Setting the lattice parameter a of TaSiC2 (P3m1) by pressure

The aim is to find the pressure at which TaSiC2 (P3m1) has a lattice parameter a of 3.197 Å within 0.002 Å, using PET-MAD-S 1.6 calculations in UPET. Runs are available only at 0, 1.5, 3 and 6 GPa.

At 0 GPa, the starting point, the result is 3.231 Å.

The last result is too high. Given that pressure usually shortens the lattice parameters, the search continues with 1.5 GPa. The result there is 3.222 Å.

The last two results, joined by a straight line, point to about 5.7 GPa. We run the nearest available setting, 6 GPa, and obtain 3.197 Å.

This meets the target of 3.197 Å within the allowed deviation. No further runs are needed.